The question was at which pressure the density of AlCo (CsCl type) comes to 6.438 g/cm³, within 0.020 g/cm³. We answered it with PBEsol calculations in Quantum ESPRESSO 7.5. The calculations are limited to 0, 3, 6, 9 and 12 GPa.

The first run, at 0 GPa, gave 6.350 g/cm³. So far the result is too low. It is known that pressure raises the density. The search therefore moves to 3 GPa. There the value is 6.443 g/cm³. This meets the tolerance. In total, the search required two runs. Interpolating between the runs, exactly 6.438 g/cm³ would be reached at about 2.84 GPa.